Which of 11 crystals of four elements has a band gap of 1.113 eV, within 0.200 eV? The band gap is calculated with PBE0 in VASP, one candidate at a time. Structures were relaxed beforehand with r2SCAN.

The mean atomic mass of each candidate is already known:

```
candidate          mean atomic mass (u)
Zr2Hf2SeS7 (Cm)                      70
MgCdTeSe (Pmm2)                      86
MgSc4ZnO8 (F-43m)                    28
ScAg2SbS4 (P2/m)                     64
AlBAsN (R3m)                         32
YSc6InN8 (C2/m)                      37
Ti2TaVO8 (Cm)                        38
Mg3Pb5SeS7 (R3m)                     88
Ba3ZrTi2O9 (P4mm)                    50
AlGa2InAs4 (P3m1)                    73
HfSi2GeO8 (P-1)                      36
```

Guide for the search: among crystals of four elements, the mean atomic mass and the band gap have mostly moved in opposite directions in earlier results, a higher mean atomic mass going with a smaller band gap.

For AlGa2InAs4, taken first, the calculated band gap is 1.737 eV. Result above target. Next candidate MgCdTeSe, whose mean atomic mass of 86 u is higher. It gives 2.657 eV. The result for MgCdTeSe moved away from the target, against the rule of thumb, so mean atomic mass is not all that counts. Carrying on. Since the last result is too high, tried Mg3Pb5SeS7 (a higher mean atomic mass, 88 u) and got 1.011 eV. This crystal meets the target of 1.113 eV. Search ended after three runs.